## Target uniaxial stress of WMo2S6 (Cm) via control of strain along [010] under uniaxial stress

The question is at which strain along [010] under uniaxial stress the uniaxial stress of WMo2S6 (Cm) equals -1.53 GPa, to within 0.30 GPa. It is answered by PBE+D3(BJ) calculations carried out in GPAW. Runs are available only at the following settings: -1.5, -0.75, +0.75 and +1.5 %.

The initial calculation at -1.5 % yields -3.55 GPa. Because more stretching needs more tensile stress, and the value obtained so far is too low, the search moves to -0.75 %. This run gives -1.72 GPa. This meets the target within the tolerance, which concludes the search.